The aim was a lattice parameter c of 6.79 Å for HfV3O8 (Pmmm), within 0.02 Å, by varying the share of V replaced by Nb. Calculations used PBEsol in SIESTA 5.4.2. Only 0, 33.3, 66.7 and 100 % are available as settings for the runs.

We started at 0 %. This gives 6.51 Å.

An extreme setting was tried first. It gave a value that was too low, which left settings on one side only. The second run, with 33.3 %, gave 6.55 Å.

We went further in the same direction, to 66.7 %. This gives 6.78 Å.

This is within the tolerance, and the search ends.